### Identifying a crystal with a target Debye temperature among crystals of space group Cm

Which of 10 crystals of space group Cm has a Debye temperature of 699.27 K, within 10.00 K? We calculated the Debye temperature with PET-OMat-S in UPET, one candidate at a time. The following table gives the known mean atomic mass of each candidate.

| candidate | mean atomic mass (u) |
|---|---|
| Al4Ni4CuIr | 60 |
| Al4GaAsP4 | 38 |
| Zr3Hf2TiN4 | 73 |
| CdNiTe2 | 107 |
| GaAgHg2SeS3 | 94 |
| Ge13C3 | 61 |
| AlGa5Bi6 | 136 |
| Sc2AlInN4 | 36 |
| Ni3CuSn2Bi | 98 |
| Al3GaB2As6 | 52 |

Earlier results for crystals of space group Cm show that those with a higher mean atomic mass mostly have a lower Debye temperature. This trend was used to guide the choice among the candidates.

For Ni3CuSn2Bi, the first candidate, the calculation yields 233.19 K.

To raise the result, we selected a crystal with a lower mean atomic mass: Al4GaAsP4, at 38 u. Its calculation yields 470.15 K.

The value lies below the target. The next candidate, Sc2AlInN4, has a lower mean atomic mass of 36 u and gives 697.31 K.

With the tolerance met, this crystal is identified as the one sought.